### Biaxial strain in the (100) plane as a control parameter for the volume per atom of MgZnH4O4 (P2/m)

For MgZnH4O4 (P2/m), the biaxial strain in the (100) plane required to bring the volume per atom to 8.562 Å³, within 0.030 Å³, was established by a series of PBE+D4 calculations with CP2K. The search is limited to the values -2.4, -1.2, 0, +1.2 and +2.4 %, at which calculations can be performed.

A value of 8.249 Å³ resulted from the initial run at 0 %.

The value obtained so far was too low. Since stretching a crystal usually gives it more volume, the search moved to +2.4 %, which gave 8.546 Å³.

Agreement within the tolerance was thereby reached after two runs, and the search was ended.